Screening crystals of three elements for a target longitudinal speed of sound

The search covers 16 crystals of three elements and looks for a longitudinal speed of sound of 5.806 km/s within 0.200 km/s. Each candidate is calculated in turn with BEEF-vdW in VASP.

Earlier calculations give the mean nearest-neighbour distance of each candidate:

```
candidate          mean nearest-neighbour distance (Å)
NaBeBi (P6_3/mmc)                               2.8066
TlCuS2 (P-4m2)                                  2.4240
W2SiGe3 (Amm2)                                  2.6728
AlGaIr2 (P4/mmm)                                2.6282
Fe2CoPb (F-43m)                                 2.6619
MgHf3N4 (Pm-3m)                                 2.2516
FeCo2Pb (Heusler)                               2.6634
Pt4Se3S (Pm-3m)                                 2.6401
RuSiO4 (Cmmm)                                   1.8273
Ta3VC4 (Pm-3m)                                  2.2098
Hf3CdN4 (Pm-3m)                                 2.2987
ScAuO2 (R-3m)                                   2.0996
AlCuTe2 (I-42d)                                 2.6421
TlAgS2 (I-42d)                                  2.6025
RuGeO4 (Cmmm)                                   1.9440
Y3InO (Pm-3m)                                   2.5984
```

Among crystals of three elements, earlier results show that a larger mean nearest-neighbour distance mostly goes with a lower longitudinal speed of sound. This guides the choice of candidates.

The search starts with AlCuTe2, whose longitudinal speed of sound comes out as 3.938 km/s. The result lies below the target, so the search moves to a smaller mean nearest-neighbour distance. Hf3CdN4, at 2.2987 Å, gives 5.897 km/s. The crystal therefore meets the target 5.806 km/s, which completes the search.